This memo reports a search for the biaxial strain in its plane at which HfSe2 (single layer) has a maximum zone-centre phonon frequency without LO shift of 203.9 cm⁻¹, to within 0.6 cm⁻¹. All runs use SevenNet-0+D3(BJ) in SevenNet. Only the following settings can be checked: -0.8, 0, +0.8 and +1.6 %.

A first calculation at 0 % returns 208.1 cm⁻¹. That is too high, and one run does not show which way to go. A second run at +1.6 % gives 202.3 cm⁻¹. A straight line through the last two runs reaches the target at about +1.16 %. The nearest available setting is +0.8 %, which gives 205.2 cm⁻¹. Between +0.8 % and +1.6 %, which are adjacent settings, the results straddle the target of 203.9 cm⁻¹. Neither falls within tolerance, so the search stops with no setting found. +0.8 % comes closest with 205.2 cm⁻¹, and a straight line between the two results gives roughly +1.16 %.

Below is the complete list of runs, kept in the order they were performed.

```
strain (%)	max. phonon at Γ, no LO shift (cm⁻¹)
0	208.1
1.6	202.3
0.8	205.2
```